A wanted effective hole mass among crystals of three elements

Target: an effective hole mass of 0.16 mₑ, tolerance 0.04 mₑ, among 12 crystals of three elements. The calculations use GLLB-SC in GPAW and treat one candidate at a time. Structure relaxation precedes these calculations and uses PBE.

From earlier calculations, the candidates have the following minimum direct gaps:

| candidate | structure | minimum direct gap (eV) |
|---|---|---|
| CaCN2 | R-3m | 7.367 |
| Sc3InN4 | C2/m | 2.862 |
| ZnCd3Se4 | Cm | 1.434 |
| Zn5Hg3S8 | P3m1 | 1.330 |
| Al5InN6 | P3m1 | 2.578 |
| Zr2HfO6 | P-3m1 | 6.342 |
| Zn4HgTe5 | Imm2 | 1.042 |
| Ga6AsP5 | C2 | 2.278 |
| AlGa4As5 | Cm | 0.967 |
| Ca2PI | R-3m | 3.690 |
| GaAlP2 | R3m | 2.884 |
| HfSnO4 | P-42_1m | 4.740 |

For crystals of three elements, earlier results link a larger minimum direct gap to a larger effective hole mass in most cases. The search uses this to pick candidates.

The candidate Zr2HfO6 goes first and gives 0.84 mₑ. That is too high, so the next candidate has a smaller minimum direct gap: GaAlP2, at 2.884 eV. It gives 0.30 mₑ. The linear estimate from the last two results is a minimum direct gap of about 1.987 eV. The nearest remaining candidate is Ga6AsP5, at 2.278 eV, which gives 0.21 mₑ. A linear estimate points to a minimum direct gap of roughly 1.941 eV. The closest remaining candidate is ZnCd3Se4, with 1.434 eV. It yields 0.29 mₑ. The result for ZnCd3Se4 moves away from the target, against the rule of thumb, so the minimum direct gap does not decide everything. Since the value is too high, we choose AlGa4As5, whose minimum direct gap is smaller at 0.967 eV. Its result is 0.11 mₑ. By a straight line through the last two results, the target lies near a minimum direct gap of 1.097 eV. Closest among those left is Zn4HgTe5 with 1.042 eV, and it gives 0.17 mₑ. This crystal is the one the search looks for, and the search ends after six runs.